Goal: find one of 9 crystals that contain barium with an effective hole mass of 1.071 mₑ, within 0.060 mₑ. Candidates are calculated one by one with PBE in the unnamed plane-wave code.

The table lists the band gap of each candidate from earlier calculations.

\begin{tabular}{lr}
\hline
candidate & band gap (eV) \\
\hline
Ba2NaTa3O10 (P4/mmm) & 2.196 \\
KBa4P3O (I4/mcm) & 1.280 \\
Ba3HfTi2O9 (P4mm) & 1.827 \\
BaSnS3 (P6\_3/mmc) & 0.469 \\
BaCuAgO2 (C2/c) & 1.720 \\
BaLi2Si4 (Ima2) & 0.894 \\
BaNbSbO6 (P312) & 2.443 \\
BaSrZr2O6 (Cmmm) & 3.178 \\
BaHfAl2O6 (P4/mmm) & 2.113 \\
\hline
\end{tabular}

In earlier results for crystals that contain barium, the band gap and the effective hole mass mostly rise together. A larger band gap points to a larger effective hole mass. This guides the search.

1. First candidate: KBa4P3O. Result: 0.828 mₑ.
2. This falls short. The next candidate, BaCuAgO2, has a larger band gap of 1.720 eV. Its result is 0.906 mₑ.
3. A straight line through the last two results points to a band gap of about 2.651 eV. So BaNbSbO6, with 2.443 eV, is next. This gives 2.023 mₑ.
4. A straight line through the last two results puts the target at a band gap of about 1.827 eV. Among those left, Ba3HfTi2O9 comes nearest (1.827 eV). It gives 1.282 mₑ.

After four runs, the search stopped without a hit. The expected range for the band gap is 1.720 eV to 1.827 eV. This follows from the results and the rule used to pick candidates. No untried candidate is inside this range. The best result was 0.906 mₑ, for BaCuAgO2.